## Finding the biaxial strain in the (001) plane that gives Zn5SeS4 (I-4m2) a chosen in-plane stress

Here is our question. At which biaxial strain in the (001) plane does the in-plane stress of Zn5SeS4 (I-4m2) reach -2.337 GPa, within 0.200 GPa? We answer it with r2SCAN calculations in VASP. Only the following settings can be chosen for a run: -2.4, -1.2, +1.2 and +2.4 %.

First we try +1.2 %. We obtain 1.085 GPa.

The current value is too high. Here the physics helps, since more stretching needs more tensile stress. The next setting is therefore -1.2 %. It gives -0.518 GPa.

We moved in the right direction, but not far enough. The next run is further on, at -2.4 %. It gives -2.326 GPa.

This value lies within the tolerance. The search ends after three runs.